This section records a search among 10 films with (001) faces for one with an ionisation energy of 5.903 eV, with a tolerance of 0.100 eV. Candidates are calculated one after another with LDA using SIESTA. The geometries were taken from an earlier relaxation with PBEsol. Earlier calculations provide the band gap of every candidate, as listed in the following table.

```
candidate     crystal structure    film  band gap (eV)
ZrTiO4(001)                P2/c   5.1 Å            2.5
NaBH4(001)             P4_2/nmc  11.6 Å            5.9
TaInO4(001)                P2/c  10.3 Å            2.6
BiS2(001)                  C2/m  13.2 Å            1.0
Al2O3(001)                 C2/m  10.9 Å            2.8
MgSiO3(001)                C2/m  16.5 Å            2.7
Ba2ZnO3(001)               C2/c  12.4 Å            2.5
PtP2(001)                  Pa-3   5.7 Å            0.5
Ba2PbO4(001)             I4/mmm   6.6 Å            1.7
TiGeO4(001)              I4_1/a  10.2 Å            2.5
```

The choice is guided by earlier results for films with (001) faces: within that group, those with a larger band gap mostly show a higher ionisation energy. For TaInO4(001), the first candidate, the ionisation energy comes out at 6.867 eV. This is too high, so the next candidate has a smaller band gap: Ba2PbO4(001), with 1.7 eV. It gives 3.549 eV. Too low, so the search moves to a larger band gap. ZrTiO4(001), at 2.5 eV, yields 5.945 eV. Being within the tolerance, this crystal satisfies the search, and no further candidates are examined.